For PbTiO3 (P4mm), the strain along [001] under uniaxial stress is varied until the uniaxial stress reaches 0.273 GPa within 0.050 GPa. All runs use PET-OMat-S in UPET. Runs are available only at the following settings: -1.6, -0.8, +0.8 and +1.6 %.

A first calculation at -0.8 % gives -0.147 GPa.

The result is too low, and because more stretching needs more tensile stress, the search moves to +0.8 %. This run gives 0.266 GPa.

The result matches the target 0.273 GPa within the tolerance, so no further runs are needed.